Our goal is to find, among 12 crystals that contain iridium, a crystal with a density of 8.12 g/cm³, to within 0.30 g/cm³. The density is calculated with LDA in Quantum ESPRESSO, one candidate at a time.

For every candidate we already know the mean atomic mass, listed below.

```
candidate	mean atomic mass (u)
ZrZnIr4 (F-43m)	154.25
Al2Ir (P4/mmm)	82.06
GaIr (CsCl type)	130.97
Mn3PtIrMo3 (Pm)	105.00
CuIr3 (Cu3Au type)	160.05
IrSe2 (CdI2 type)	116.72
TiAgIrRu (P3m1)	112.26
TaCuIr2 (P4/mmm)	157.23
Mn3AuIrMo3 (Pm)	105.23
IrSbS (Pmn2_1)	115.35
Cu3Ir (Cu3Au type)	95.71
CaIr2 (cubic Laves)	141.51
```

For crystals that contain iridium, earlier results suggest that a higher mean atomic mass mostly goes with a higher density. That tells us which candidate to try.

We start with Mn3AuIrMo3, and its density comes out as 13.20 g/cm³. The result exceeds the target. The next choice, Cu3Ir, has a lower mean atomic mass of 95.71 u and gives 13.53 g/cm³. That went the wrong way: Cu3Ir took us away from the target. The mean atomic mass is only a rough guide. Being too high, this pointed to a crystal with a lower mean atomic mass. The choice was Al2Ir, with 82.06 u, and it gave 8.27 g/cm³. That settles it: this is the crystal we were looking for, found after three runs.